The aim was an electron affinity of 4.24 eV for GaBAs2 (R3m), within 0.01 eV, by varying the thickness of a film with (11-20) faces. Calculations used PBE+D3(BJ) in GPAW 26.7.0. Before these calculations, the structures were relaxed with PBE. Only 3.7, 7.5, 11.2 and 14.9 Å are available as settings for the runs.

A first calculation at 7.5 Å yields 4.18 eV. Since the result is too low, we tried 14.9 Å to see the trend. It gives 4.27 eV. Between 7.5 Å and 14.9 Å the result crosses the target, so the next setting is 11.2 Å. It gives 4.24 eV. The search stops here, since the result matches 4.24 eV within the tolerance.